For Cs4TiGeCl12 (R-3m), the pressure is to be found at which the volume per atom comes to 24.0 Å³, with a tolerance of 0.5 Å³. The runs are done with PBE in the unnamed plane-wave code. Runs can be performed at the following settings only: 0, 2, 4 and 8 GPa.

A first run at 0 GPa gives 33.1 Å³. Because pressure lowers the volume per atom, a value that is too high indicates on which side the next setting should lie. The setting 2 GPa was taken and yielded 28.5 Å³. From a straight line through the last two results, the target is expected near 4.0 GPa. The run is made at 4 GPa and gives 26.3 Å³. About 6.1 GPa is obtained as a linear estimate from the last two runs. 8 GPa is the nearest setting available, and 23.7 Å³ is found there. The target of 24.0 Å³ is reached within the tolerance. No further settings were tried.